Among 15 crystals that contain hafnium, we searched for one with a formation energy of -0.865 eV/atom, within 0.100 eV/atom, calculating one candidate at a time with VASP 6.6.1 at the PBE level.

The mean nearest-neighbour distance of each candidate is known from earlier calculations and is listed in the following table.

```
candidate	mean nearest-neighbour distance (Å)
Zr2Hf2H7O (Pm)	2.07
HfS (rock salt)	2.58
Hf5Si3 (P6_3/mcm)	2.72
Sr2ZrHfO6 (P4/mmm)	2.24
HfVCo2Si2 (Pmc2_1)	2.38
Hf2TaNbC4 (C2/m)	2.26
Zr2HfN3 (I4/mmm)	2.26
Hf4CN3 (C2/m)	2.27
Hf2TiSnO8 (P2)	2.02
ZrHfCo4Si3Ge (Amm2)	2.37
Zr3Hf (Cu3Au type)	3.19
HfTiSiGeO8 (I-4m2)	1.76
Sr2ZrHfO6 (P4mm)	2.20
HfTi2TaO8 (Pmmm)	2.01
HfO2 (I4_1/amd)	2.07
```

For crystals that contain hafnium, earlier results indicate that the formation energy is mostly higher where the mean nearest-neighbour distance is larger. We use this to guide the choice.

A first calculation for HfTiSiGeO8 gives -2.685 eV/atom. With the result below the target, we turned to Hf2TaNbC4, whose mean nearest-neighbour distance of 2.26 Å is larger, and found -0.856 eV/atom. The search therefore ends with this crystal, which is the one that was sought.